### Finding the share of Te replaced by Se that gives Te (Pm-3m) a chosen mean nearest-neighbour distance

Using PBE+D3 in CP2K 2026.2, we look for the share of Te replaced by Se that brings the mean nearest-neighbour distance of Te (Pm-3m) to 3.204 Å, with a tolerance of 0.020 Å. The available settings are limited to 0, 25, 62.5, 75 and 100 %.

Starting at 75 %, the result is 2.915 Å. The result falls short of the target, but one point alone gives no direction. A second run at 25 % yields 3.104 Å. The step was in the right direction, so we keep going and run at 0 %. The result is 3.194 Å. The result is close enough to the target, so we are done after three runs.